Matching a prescribed formation energy within a set of crystals that contain tin

Aim: a crystal among 10 crystals that contain tin with a formation energy of -1.82 eV/atom, within 0.05 eV/atom. Method: r2SCAN+rVV10 in the unnamed plane-wave code, one candidate at a time. The table lists the known mean atomic mass of each candidate.

| candidate | mean atomic mass (u) |
|---|---|
| ZnSn4PbN2 (P-6m2) | 96.93 |
| SnSe2 (CdI2 type) | 92.22 |
| SnSe2 (Pa-3) | 92.22 |
| Zn3Sn5O8 (P4mm) | 57.36 |
| SnSe2 (P6_3/mmc) | 92.22 |
| CdSn3O4 (Amm2) | 66.57 |
| SnPb3Te4 (Pm-3m) | 156.34 |
| Sn3Te4 (R-3m) | 123.79 |
| Mg3Sn5O8 (P4mm) | 49.65 |
| CuSn3O4 (Amm2) | 60.46 |

Earlier results for crystals that contain tin show that those with a higher mean atomic mass mostly have a higher formation energy. I use this to guide the choice of the next candidate.

I start with ZnSn4PbN2. Its formation energy comes out as 0.33 eV/atom. Since the result exceeds the target, I choose Mg3Sn5O8, with a lower mean atomic mass of 49.65 u. It yields -1.80 eV/atom. This is the crystal sought. The search is complete.